## ZnSe (zinc blende): finding the pressure that gives a target minimum direct gap

At which pressure does the minimum direct gap of ZnSe (zinc blende) come to 2.464 eV, within 0.007 eV? This is determined here by calculations with HSE06@PBE, carried out in GPAW 26.7.0. Structural relaxation was carried out in advance with PBEsol, and the values were calculated for those structures. Runs can be performed at 0, 0.5, 1 and 2 GPa, and at no settings in between.

Starting from 0 GPa, the first result is 2.392 eV.
The opening run sat at one end of the available settings, and the value it produced was too low. The remaining candidates all lie on one side, so 1 GPa comes next. Its result is 2.466 eV.
The value of 2.466 eV at 1 GPa satisfies the target of 2.464 eV, and the search is complete after two runs.
Between the runs, the value would equal 2.464 eV exactly at roughly 0.973 GPa, by interpolation.